We sought to identify which of 10 crystals that contain gallium has an effective hole mass of 0.14 mₑ, to within 0.01 mₑ, by calculating the effective hole mass of one candidate at a time with PBE+D3(BJ) in GPAW 26.7.0. The band gap of each candidate, as obtained in earlier calculations, appears in the table below.

```json
[
  {"candidate": "Al2Ga2AsP3 (Pm)", "band gap (eV)": 1.296},
  {"candidate": "Ga8Se7S (Cm)", "band gap (eV)": 0.856},
  {"candidate": "GaTeCl (Pnnm)", "band gap (eV)": 2.149},
  {"candidate": "AlGaTeSe (P3m1)", "band gap (eV)": 0.692},
  {"candidate": "Ga6Se5S (Cm)", "band gap (eV)": 0.891},
  {"candidate": "Ga2InSe2S (Cm)", "band gap (eV)": 0.803},
  {"candidate": "Al2Ga5InSe8 (P3m1)", "band gap (eV)": 0.907},
  {"candidate": "Al2Ga5InS8 (P3m1)", "band gap (eV)": 1.242},
  {"candidate": "Ga3In9TeSe9S2 (P31m)", "band gap (eV)": 0.369},
  {"candidate": "Ga3As2P (Cm)", "band gap (eV)": 0.781}
]
```

For crystals that contain gallium, previous calculations indicate that those with a larger band gap mostly also have a larger effective hole mass, and the next candidate was chosen on this basis.

For the first candidate, Ga8Se7S, the calculation gave 0.23 mₑ.

Since the value was too high, Ga3In9TeSe9S2 was calculated next, its band gap of 0.369 eV being smaller. The result was 0.15 mₑ.

This crystal thus satisfies the target of 0.14 mₑ and concludes the search.